The aim here is to find the strain along [110] under uniaxial stress that gives ZnPtTeSe (P4/mmm) a density of 9.661 g/cm³ within 0.010 g/cm³. All calculations were done with r2SCAN in VASP. Only -2.4, -1.2, 0, +1.2 and +2.4 % can be used as settings.

At +2.4 %, the first calculation yields 9.401 g/cm³. At this point the result was too low. It is known that stretching a crystal usually lowers its density, so the next run used 0 % and gave 9.535 g/cm³. A straight line through the last two runs reaches the target at about −2.3 %. The nearest available setting is −2.4 %, which gives 9.662 g/cm³. The value is within the tolerance, so the search was complete after three runs.